### Search over strain along [001] under uniaxial stress for the wanted density of BaSrZr2O6 (Imm2)

For BaSrZr2O6 (Imm2), we are looking for the strain along [001] under uniaxial stress that gives a density of 5.73 g/cm³ within 0.01 g/cm³. Each run is a PBE calculation in Quantum ESPRESSO. Runs are only possible at -1.2, 0, +1.2 and +2.4 %.

We started at 0 % and got 5.70 g/cm³.

Our current value is too low, and stretching a crystal usually lowers its density. That tells us which side to search, so the next setting was -1.2 %, giving 5.73 g/cm³.

With that inside the tolerance, we can stop. The search used two runs altogether.